# Determination of the strain along [1-100] under uniaxial stress at which Lu4ScAl2GaO12 (R3) attains a specified volume per atom

Calculations with PBEsol in the unnamed code are used to establish the strain along [1-100] under uniaxial stress that gives Lu4ScAl2GaO12 (R3) a volume per atom of 11.39 Å³, to within 0.01 Å³. The available settings are restricted to -1.2, 0, +1.2 and +2.4 %.

The initial run is carried out at 0 % and gives 11.43 Å³.

Because stretching a crystal usually gives it more volume, a value that is too high indicates on which side the search should continue. Accordingly, -1.2 % is tried next, and 11.39 Å³ is obtained. Agreement with the target within the tolerance is reached, and the search is closed, two runs having been made.